Determination of the biaxial strain in the (001) plane that gives SiO2 (P4_12_12) a specified density

The search concerns SiO2 (P4_12_12) and asks which biaxial strain in the (001) plane brings its density to 2.21 g/cm³, within 0.01 g/cm³. The answer is obtained from PBEsol calculations in the unnamed code. Calculations are available only at -1.5, -0.75, 0, +0.75 and +1.5 %.

The first run, at 0 %, gives 2.25 g/cm³.

The value obtained so far is too high. Since stretching a crystal usually lowers its density, the next setting is +0.75 %, which gives 2.21 g/cm³.

This satisfies the tolerance. The search therefore ends, having required two runs in total.